Target: effective hole mass of 0.16 mₑ, tolerance 0.01 mₑ, among 12 crystals that contain phosphorus. Effective hole mass is computed per candidate, using TASK in VASP. Geometry came from a prior r2SCAN relaxation. Band gap of the candidates, from earlier calculations:

```
candidate     structure  band gap (eV)
Al2InAsP2            Cm           2.44
Ga2BP3            I-4m2           1.18
Al3CuP2Se2        P-4m2           1.54
Al7As3P4            R3m           2.12
AlGa3Sb3P           R3m           0.81
Cd2SiGeAs2P2         C2           1.61
Al2Ga2Sb3P         Cmm2           0.96
Al4AsP3             R3m           2.23
Cd2SiGeP4           I-4           2.02
B4PN3                Pm           1.46
GaIn2As2P         I-4m2           1.08
GaBAsP             Pmm2           0.73
```

The choice follows a trend seen before in crystals that contain phosphorus. A larger band gap there mostly means a larger effective hole mass. First candidate: Al7As3P4. Effective hole mass: 0.46 mₑ. This is too high, so a crystal with a smaller band gap comes next: Ga2BP3, whose band gap is 1.18 eV. It gives 0.24 mₑ. A straight line through the last two results puts the target at a band gap of about 0.84 eV. Closest remaining: AlGa3Sb3P (0.81 eV), giving 0.15 mₑ. That matches the target of 0.16 mₑ, so this crystal is the answer. Search closed after three runs.